The task for ZrHf3O8 (P-42m) is to find the biaxial strain in the (001) plane that brings its band gap to 4.539 eV, within 0.020 eV, using PBE calculations in CP2K. Available settings for the runs: -1, 0, +1 and +2 %, and no others.

Run 1, at 0 %, comes out at 4.455 eV. Below target so far. To find out which way to go, the next run is at −1 % and gives 4.532 eV. Close enough to 4.539 eV. Done after two runs.